# Finding the biaxial strain in the (110) plane that gives Cd2SeS (P-4m2) a chosen mean nearest-neighbour distance

At what biaxial strain in the (110) plane does the mean nearest-neighbour distance of Cd2SeS (P-4m2) come to 2.638 Å, give or take 0.001 Å? This search answers the question with MACE-MPA-0 calculations run in MACE. Runs are available at -1.5, 0, +1.5 and +3 % and at no other settings.

The first run, at 0 %, gives 2.625 Å.
The value obtained so far is too low. Since stretching a crystal usually moves its atoms apart, the next run uses +1.5 %, which gives 2.631 Å.
Fitting a straight line through the last two runs, we expect the target near +3.3 %. The closest setting available is +3 %, and there the result is 2.638 Å.
With this result inside the tolerance, we stop after three runs.